We want to know the uniaxial strain along z for which the shortest interatomic distance of InPd (CsCl type) comes to 2.859 Å within 0.002 Å. Calculations with PBE, carried out in the unnamed code, will tell us. Keep in mind that runs are available only at -3, -2.5, -2, -0.5, 0, +1.5, +2, +2.5 and +3 %, so the answer has to be one of these values.

As a starting point we take +2 %, and the result is 2.883 Å.

Our current result is too high, and we know that stretching a crystal usually moves its atoms apart. This tells us which side of the range to search, and the next run, with −2 %, gives 2.844 Å.

The linear estimate based on the last two runs is about −0.46 %. Since −0.5 % is the nearest setting we have, we run there and find 2.859 Å.

Since the value now falls within the tolerance, no further runs are needed, and the search finishes after three runs.